### Tuning the lattice parameter c of La2MoN2O2 (P-6m2) by means of the pressure

Target: a lattice parameter c of 9.732 Å for La2MoN2O2 (P-6m2), within 0.020 Å. The setting varied is pressure, and each run is carried out with PBEsol in VASP 6.6.1. Calculations can be carried out only at 0, 5, 10 and 20 GPa, so any answer is restricted to these settings.

A first calculation at 0 GPa returns 9.871 Å.

Because pressure usually shortens the lattice parameters and the current value is too high, the workflow selects 5 GPa as the next setting. It returns 9.781 Å.

Drawing a straight line through the two most recent points suggests about 7.7 GPa. The closest setting that can be used is 10 GPa, yielding 9.701 Å.

As the neighbouring settings 5 GPa and 10 GPa bracket 9.732 Å but both miss the tolerance, the search closes without a result. The nearest value is 9.701 Å, obtained at 10 GPa, and a straight line between the two results meets the target at approximately 8.1 GPa.